The aim is to find the share of As replaced by Sb at which the density of GaIn4As5 (Imm2) comes to 5.545 g/cm³, within 0.006 g/cm³. Calculations with PBEsol in VASP 6.6.1 are used for this. Only the settings 0, 40, 60, 80 and 100 % are available for runs.

The first run, at 100 %, gives 5.662 g/cm³.

The first value, obtained at the extreme setting, exceeds the target. Only one side is left open, and the next run, with 60 %, gives 5.639 g/cm³.

Going further in the same direction, to 0 %, gives 5.544 g/cm³.

This is within the tolerance, and the search ends here.